This search covers 8 crystals that contain gallium. The target is an effective electron mass of 0.137 mₑ, within 0.010 mₑ, calculated with PBE+D3(BJ) in VASP 6.6.1 for one candidate at a time. Values of band gap from prior calculations are available for all candidates:

```
candidate             band gap (eV)
AlGa2B3P6 (Amm2)                0.7
Ga7InSe7S (P3m1)                0.8
GaInSe2 (C2/m)                  0.7
AlGaO3 (R3c)                    3.8
ScGaCl6 (R3)                    3.3
GaAs (zinc blende)              0.4
Ca3Ga2Cl2O5 (I4/mmm)            2.6
AlGa3Te2SeS (P3m1)              0.6
```

Within crystals that contain gallium, earlier data show that crystals with a larger band gap mostly also have a larger effective electron mass. This is used to direct the search. The search begins with ScGaCl6. Its effective electron mass is calculated as 1.671 mₑ. As the value is above the target, GaAs is tried next, having a smaller band gap (0.4 eV). It yields 0.025 mₑ. By a linear estimate from the last two results, the target corresponds to a band gap of about 0.6 eV. The nearest remaining candidate is AlGa3Te2SeS, at 0.6 eV. It gives 0.160 mₑ. The search ends here without a match. On the results so far and the rule guiding the search, the sought crystal should have a band gap between 0.4 eV and 0.6 eV, but none of the untried candidates falls in that range. The nearest result was that of AlGa3Te2SeS, at 0.160 mₑ.